Using VASP and PBEsol, the density of 10 crystals of 5 elements is calculated candidate by candidate until one reaches 4.79 g/cm³ within 0.20 g/cm³.

The mean atomic mass of each candidate is already known and listed below.

<table>
<tr><th>candidate</th><th>structure</th><th>mean atomic mass (u)</th></tr>
<tr><td>K2H4BrCl5O2</td><td>P1</td><td>27</td></tr>
<tr><td>TiPdPt2Si3Ge</td><td>Pm</td><td>88</td></tr>
<tr><td>ZrCdAu6Se4S2</td><td>P1</td><td>126</td></tr>
<tr><td>Al2GaSbAs2N2</td><td>P3m1</td><td>53</td></tr>
<tr><td>Mg2Cd2HgSe4S</td><td>Pm</td><td>82</td></tr>
<tr><td>HfSi2Ge2Sn3O16</td><td>Pmm2</td><td>41</td></tr>
<tr><td>YTaSiGeO8</td><td>I-4m2</td><td>42</td></tr>
<tr><td>Tl2Fe2Ni2Te3S</td><td>C2</td><td>105</td></tr>
<tr><td>LaInCu2Te2O2</td><td>P4mm</td><td>84</td></tr>
<tr><td>Al3GaIn2Sb2As4</td><td>Cm</td><td>77</td></tr>
</table>

Here we rely on earlier results for crystals of 5 elements, in which a higher mean atomic mass mostly goes together with a higher density.

For Mg2Cd2HgSe4S, the first candidate, the result is 5.10 g/cm³.

Too high, then. Next is Al3GaIn2Sb2As4, whose mean atomic mass of 77 u is lower, and it yields 4.82 g/cm³.

Here we have found the crystal in question, and no further run is needed.